At which strain along [11-20] under uniaxial stress does the density of WP (WC type) reach 12.00 g/cm³, within 0.01 g/cm³? We answer this with rVV10 calculations in VASP. We pick the answer from -2, -1, 0, +1 and +2 %, because those are the only settings we can run.

Starting at 0 %, we obtain 11.89 g/cm³. With the value too low, we turn to -1 %, because stretching a crystal usually lowers its density. This run gives 11.95 g/cm³.

From the last two runs, a linear estimate gives about -1.8 %. The nearest setting we can use is -2 %, and it gives 12.01 g/cm³. That is close enough to the target of 12.00 g/cm³, and the search ends.